## Crystals that contain indium: looking for a chosen formation energy

I look for a formation energy of -1.263 eV/atom, within 0.010 eV/atom, among 12 crystals that contain indium. The calculations are done with PET-OMAD-S in UPET, one crystal at a time.

Earlier calculations give me the mean nearest-neighbour distance for each candidate, as follows.

```json
[
  {"candidate": "AlIn", "structure": "Fd-3m", "mean nearest-neighbour distance (Å)": 3.110},
  {"candidate": "AlGa2In3Sb6", "structure": "C222", "mean nearest-neighbour distance (Å)": 2.706},
  {"candidate": "Al2In3Sb3As2", "structure": "Imm2", "mean nearest-neighbour distance (Å)": 2.642},
  {"candidate": "Sc2AlInN4", "structure": "C2/m", "mean nearest-neighbour distance (Å)": 2.155},
  {"candidate": "Al4GaIn3As8", "structure": "Amm2", "mean nearest-neighbour distance (Å)": 2.492},
  {"candidate": "InAg3Au", "structure": "R3m", "mean nearest-neighbour distance (Å)": 2.863},
  {"candidate": "InAgAu2", "structure": "P3m1", "mean nearest-neighbour distance (Å)": 2.860},
  {"candidate": "GaIn2AsN2", "structure": "Imm2", "mean nearest-neighbour distance (Å)": 2.164},
  {"candidate": "AlGa4In3Sb8", "structure": "Pm", "mean nearest-neighbour distance (Å)": 2.682},
  {"candidate": "InSb", "structure": "rock salt", "mean nearest-neighbour distance (Å)": 3.016},
  {"candidate": "Ga3In3Sb5As", "structure": "Cm", "mean nearest-neighbour distance (Å)": 2.631},
  {"candidate": "Al2Ga2In4Sb3As5", "structure": "Cm", "mean nearest-neighbour distance (Å)": 2.546}
]
```

Earlier results for crystals that contain indium show that those with a larger mean nearest-neighbour distance mostly have a higher formation energy. I use this to guide my choice.

My first choice is AlIn, with a result of 0.171 eV/atom. The result is too high. The next candidate should have a smaller mean nearest-neighbour distance, so I take GaIn2AsN2, with 2.164 Å, and obtain -0.024 eV/atom. Since the value lies above the target, I choose a crystal with a smaller mean nearest-neighbour distance. This is Sc2AlInN4 (2.155 Å), which gives -1.261 eV/atom. This is close enough to the target of -1.263 eV/atom, so I stop here with this crystal after three runs.